Calculations in the unnamed plane-wave code with HISS give the band gap of one candidate at a time. The search covers 10 crystals that contain indium. The target is 2.372 eV, within 0.100 eV. Each crystal structure was first relaxed with r2SCAN, then used in these calculations.

The mean atomic mass of each candidate is already known:

```
candidate    structure  mean atomic mass (u)
AlIn2P3           P3m1                 58.26
InNiCu2         P4/mmm                 75.15
In4AsP3          P-43m                 78.39
Al2GaInP4         P3m1                 45.30
Mg2InAgS4        I-42m                 49.94
AlIn2As3          P3m1                 80.23
AlIn2Sb3          P3m1                103.65
GaInSe3       P6_3/mmc                 84.29
Al3InBAs5          R3m                 58.12
Ga3In2As2P3        R3m                 68.16
```

A rule from earlier results applies to crystals that contain indium. Those with a higher mean atomic mass mostly have a smaller band gap. So the mean atomic mass guides the choice.

We start with Al3InBAs5. The result is 0.523 eV. That is too low. So a crystal with a lower mean atomic mass comes next: Al2GaInP4, whose mean atomic mass is 45.30 u. It gives 2.329 eV. The result matches 2.372 eV within the tolerance. The search among the crystals stops here.